Runs with PBE in SIESTA were made to find the biaxial strain in the (001) plane at which NiPtW2 (Pmmm) had a density of 17.450 g/cm³, within 0.020 g/cm³. Calculations could be carried out only at 0, +0.5, +1 and +1.5 %.

The first run, at 0 %, gave 17.700 g/cm³. The run left the value too high. As stretching a crystal usually lowers its density, the setting was moved to +0.5 %, and the result was 17.582 g/cm³. From the last two runs, a linear estimate placed the target near +1.06 %. The nearest available setting, +1 %, gave 17.459 g/cm³. The result lay close enough to the target of 17.450 g/cm³, so the search stopped here.